## Ga4As3P (I-42m): finding the biaxial strain in the (001) plane that gives the wanted minimum direct gap

The task: find the biaxial strain in the (001) plane at which Ga4As3P (I-42m) has a minimum direct gap of 0.577 eV, within 0.008 eV. We use PBE in CP2K for each run. Pick from -4.5, -3, -1.5 and 0 %. Those are the only settings we can run.

The first try is at 0 %, and it gives 0.405 eV. The first run sat at one end of the settings, and the value was too low. There is nowhere to go but the other way. So the next run uses -3 %, which gives 0.532 eV. Draw a straight line through the last two results. It hits the target near -4.1 %. We run at -4.5 %, the closest setting we have, and get 0.575 eV. The search ends here, after three runs, since this result meets the target within the tolerance.

The following table sums up the runs. Rows follow the order in which they were made.

```
strain (%),minimum direct gap (eV)
0,0.405
-3,0.532
-4.5,0.575
```